Goal of this workflow: among 9 crystals that contain hafnium, find one whose basal-plane thermal expansion coefficient at 300 K is within 0.10 ×10⁻⁶/K of 5.95 ×10⁻⁶/K. The candidates are calculated one at a time in Quantum ESPRESSO at the PBEsol level. Earlier calculations give the shear modulus of all candidates, collected in the following table.

\begin{tabular}{lrr}
\hline
candidate & structure & shear modulus (GPa) \\
\hline
HfTiCN & P4/mmm & 199.3 \\
Hf2CN & P4/mmm & 207.6 \\
HfAu2 & I4/mmm & 39.5 \\
HfPd2 & I4/mmm & 43.5 \\
ZrHfGe2 & P4/mmm & 51.1 \\
Hf3TiN4 & P4/mmm & 173.6 \\
HfO2 & P4\_2/nmc & 78.8 \\
ZrHfO4 & I4\_1/a & 77.8 \\
ZrHfC2 & P4/mmm & 181.3 \\
\hline
\end{tabular}

In earlier results for crystals that contain hafnium, the basal-plane thermal expansion coefficient at 300 K was mostly smaller where the shear modulus was higher. We use that to pick the next candidate.

1. The first candidate is Hf2CN, and its basal-plane thermal expansion coefficient at 300 K comes out at 5.64 ×10⁻⁶/K.
2. Since we fell short, the next choice is HfTiCN, with a lower shear modulus of 199.3 GPa. Its result is 5.98 ×10⁻⁶/K.

Since the value is within the tolerance, this is the crystal the search was meant to find.